We want the share of Te replaced by S at which HgTe (zinc blende) has a lattice parameter a of 5.8530 Å, give or take 0.0300 Å. To find it we run PET-OMAD-S calculations with UPET 0.3.1. What we have to work with is a fixed set of settings, namely 0, 25, 50, 75 and 100 %.

Beginning at 75 %, the result is 6.0393 Å. That's above the target. Since one run can't tell us the direction, we add a run at 100 %, which gives 5.8735 Å. This lands close enough to 5.8530 Å, so we are done after two runs.